Our task concerns Fe5Co3B4 (Cm). We look for the biaxial strain in the (010) plane at which its volume per atom is 8.20 Å³, within 0.01 Å³. The calculations use LDA and run in VASP. Only the following settings can be chosen for a run: -2.4, -1.6, -0.8 and 0 %.

Our starting point is 0 %. There the calculation gives 8.26 Å³.

The current value is too high. Here the physics helps, since stretching a crystal usually gives it more volume. The next setting is therefore -1.6 %. It gives 8.13 Å³.

From the last two runs, a linear estimate gives about -0.74 %. The nearest available setting is -0.8 %. It yields 8.20 Å³.

This result is within the tolerance. No more runs are needed.